# A hunt through crystals of four elements for a given longitudinal speed of sound

Candidate by candidate, PBEsol calculations in VASP test 13 crystals of four elements for a longitudinal speed of sound within 0.2 km/s of 7.4 km/s. For each candidate, the table lists the mean atomic mass, which is known beforehand.

```
candidate   structure  mean atomic mass (u)
AlInAsP          Pmm2                 61.92
CsKCd2Cl6       Fm-3m                 60.95
Mg2GaIn3O8       R-3m                 42.20
HfSi4GeN8       F-43m                 33.97
CsAlC2O6          R-3                 27.99
Zr2HfCN2       I4/mmm                 66.83
Y2AlGaO6           R3                 37.05
Cd2Ge2AsP3         C2                 67.24
Mg2ZnCdO4      P4/mmm                 36.30
GaB5As3P3        P3m1                 36.79
CsRbAg4I6        Amm2                117.60
NaLiB2C2        P-6m2                 12.60
ZnCu2SiSe4      I-42m                 67.06
```

For crystals of four elements, earlier results link the two properties in opposite directions: where the mean atomic mass is higher, the longitudinal speed of sound is mostly lower. That pattern steers the search.

The first candidate is AlInAsP, and its longitudinal speed of sound comes out at 5.2 km/s.

That is too low, so we pick a crystal with a lower mean atomic mass: GaB5As3P3, with 36.79 u. It gives 7.5 km/s.

This is the crystal the search is after, found after two runs.